Selecting from crystals of space group P2 by formation energy

One at a time, 10 crystals of space group P2 are calculated with PBEsol in GPAW 26.7.0 until one has a formation energy of -0.342 eV/atom, within 0.080 eV/atom.

The mean atomic mass of each candidate is already known:

| candidate | mean atomic mass (u) |
|---|---|
| Zn2AsBr | 71 |
| SiGeO4 | 27 |
| HfSiGePbO8 | 51 |
| TaNbIn2O8 | 53 |
| Hf2Ti2CN | 80 |
| Si2GeSnS8 | 42 |
| Zn2TeSe | 84 |
| Pb3SbP | 155 |
| MgZrTa2O8 | 50 |
| TiNbMoSi6 | 45 |

The choice is guided by earlier results for crystals of space group P2: where the mean atomic mass is higher, the formation energy is mostly higher as well.

The first candidate is TiNbMoSi6, with a formation energy of -0.636 eV/atom.

That is too low, so a crystal with a higher mean atomic mass comes next: HfSiGePbO8, with 51 u. It gives -2.091 eV/atom.

Moving to HfSiGePbO8 took the result away from the target, so the mean atomic mass is only a rough guide. The search goes on. To bring the result up toward the target, we choose a higher mean atomic mass: Zn2TeSe with 84 u, giving -0.380 eV/atom.

The search therefore ends here with the crystal sought.